The question was at which share of Al replaced by Cd the density of states near the Fermi level of Al5W3 (Pmmm) reached 0.49 states/eV per atom, within 0.01 states/eV per atom. It was answered with r2SCAN calculations in VASP. Runs were available for 0, 5, 10 and 20 %, and only for these.

The first run, at 5 %, gave 0.52 states/eV per atom. A second run was made at 10 %, because the value was too high and one run did not show the direction. This run gave 0.55 states/eV per atom.

The direction of the last step was wrong. A run at 0 %, on the other side, gave 0.49 states/eV per atom. The result lay within the tolerance of the target, so no further runs were made.